This brief records a search among 15 crystals of three elements for a refractive index at 589 nm of 1.99 (tolerance 0.10). Each candidate is calculated in turn with VASP 6.6.1 at the SCAN level.

For each candidate, the band gap has already been calculated. These values are as follows.

```
candidate	structure	band gap (eV)
Mg7CdSi4	P-43m	0.0
FeRuSi4	P4/mmm	0.0
MgSiAs2	I-42d	1.5
ScB3N4	P-43m	3.3
FeRuSi4	Pmma	0.0
ZrVN2	P4/mmm	0.0
MgSiO3	Cmcm	6.0
NaNbO3	P4mm	2.1
CdSiAs2	I-42d	1.0
LiNbO3	P4mm	2.2
Ba3PbO4	Amm2	2.2
Ba2SnO4	I4/mmm	3.4
Ba3SnO4	Amm2	2.0
SiSnAs2	I-42d	0.0
LaAlO3	R-3c	4.5
```

Earlier results for crystals of three elements show that those with a larger band gap mostly have a lower refractive index at 589 nm. This relation guides the choice of the next candidate.

The first candidate is NaNbO3, with a refractive index at 589 nm of 2.40. The last value being too high, ScB3N4 follows, with a larger band gap of 3.3 eV. It returns 2.53. For ScB3N4, the result departs from the target despite the trend, which indicates that factors other than band gap play a part. The search goes on. Being too high, the last result points to a larger band gap. Ba2SnO4, with 3.4 eV, is calculated next and gives 2.05. This is the crystal that was sought, and the search ends here.